On the density of crystals that contain ruthenium and the choice of a crystal with a set value

Among 11 crystals that contain ruthenium, a crystal with a density of 6.35 g/cm³, within 0.30 g/cm³, was sought by calculating the density of one candidate after another with AM05 in VASP 6.6.1.

For all candidates, the mean atomic mass is known beforehand, as shown below.

\begin{tabular}{lrr}
\hline
candidate & structure & mean atomic mass (u) \\
\hline
Ti2NbRu4Mo & Pmmm & 86.11 \\
RhRu & C2 & 101.99 \\
SrRuO3 & cubic perovskite & 47.34 \\
NiRuSi4 & R-3m & 45.35 \\
TiTaRu2 & P4/mmm & 107.74 \\
RuOs3GeSn3 & P1 & 137.56 \\
Al2NiRu & P4/mmm & 53.43 \\
FeRu & CsCl type & 78.46 \\
Ru2Os2GeSn3 & P1 & 126.42 \\
NiRuGe & P4/nmm & 77.46 \\
Pd3RuSi8 & Pm-3m & 53.75 \\
\hline
\end{tabular}

Among crystals that contain ruthenium, a higher mean atomic mass has in earlier results mostly gone with a higher density, which served as a guide in choosing the next candidate.

The search begins with Ti2NbRu4Mo, which gives 9.90 g/cm³. Since the value exceeds the target, the next candidate is SrRuO3, whose mean atomic mass is lower at 47.34 u. Its result is 6.56 g/cm³. Its result meets the target of 6.35 g/cm³ within the tolerance, which identifies it as the crystal sought.